**Using the biaxial strain in the (0001) plane to reach a given minimum direct gap for WSeS (P6_3mc)**

For WSeS (P6_3mc), which biaxial strain in the (0001) plane gives a minimum direct gap of 1.480 eV, to within 0.020 eV? Calculations with PBE+D3(BJ), run in the unnamed plane-wave code, will tell us. Calculations are possible at -2, -1, 0, +1 and +2 %, but not at any setting in between.

We start at 0 %, which gives 1.719 eV.

That value is too high, but a single run does not show in which direction to move. A second run at +1 % gives 1.591 eV.

From a straight line through the two most recent points, the target lies near +1.9 %. At +2 %, the nearest available setting, the result is 1.473 eV.

This result is close enough to the target, so no further runs are needed.